### Tuning the minimum direct gap of WMoSe2S2 (Pm) by strain along [100] under uniaxial stress

The task is to find the strain along [100] under uniaxial stress at which the minimum direct gap of WMoSe2S2 (Pm) reaches 1.452 eV, within 0.002 eV. This is determined by calculations with LDA in VASP. The calculations were performed on structures previously relaxed with PBE+D3(BJ). Calculations are available only at the following settings: 0, +1.5, +3 and +4.5 %.

The search starts at 0 %, with a result of 1.376 eV.

Run 1 was made at an extreme setting. Its result falls short of the target, which leaves the settings on one side as the only candidates. +1.5 % follows and yields 1.417 eV.

The linear estimate is +2.8 %. The next run is therefore at +3 %, and it gives 1.452 eV.

The result is within the tolerance, so no further runs are needed. Total: three runs.

The runs described above are listed below in the order in which they were performed.

```
strain (%)  minimum direct gap (eV)
0                             1.376
1.5                           1.417
3                             1.452
```